# Finding the biaxial strain in the (001) plane that gives AlGa4P5 (Imm2) a chosen mean nearest-neighbour distance

The goal here is to find the biaxial strain in the (001) plane at which AlGa4P5 (Imm2) has a mean nearest-neighbour distance of 2.3724 Å, within 0.0020 Å. We answer this with PET-OMat-S, using UPET. Calculations are available at -3.6, -2.4, -1.2 and 0 % and at no other settings.

As a starting point, we take 0 %. The result is 2.3822 Å. To correct a value that is too high, we use the fact that stretching a crystal usually moves its atoms apart. This leads to -2.4 %, and the run gives 2.3616 Å.

Following a straight line through the last two points, the target should lie near -1.1 %. So the next run is at -1.2 %, the closest setting, and gives 2.3717 Å. Since this is close enough to 2.3724 Å, the search is complete.